## NiRuSiGe (P2_1/m): finding the biaxial strain in the (010) plane that gives the wanted density

Our target is a density of 7.74 g/cm³ for NiRuSiGe (P2_1/m), within 0.02 g/cm³. We vary the biaxial strain in the (010) plane and calculate each setting with PBE in VASP. We restrict the search to 0, +1.5, +3 and +4.5 %, since the setup allows runs at these settings only.

We start at +3 % and get 7.63 g/cm³. The last run leaves the value too low. It is known that stretching a crystal usually lowers its density. Accordingly, the next run takes 0 %, giving 7.85 g/cm³.

A straight line through the last two runs reaches the target at about +1.5 %. The nearest available setting is +1.5 %, and it gives 7.75 g/cm³. This falls within the tolerance, which completes the search in three runs.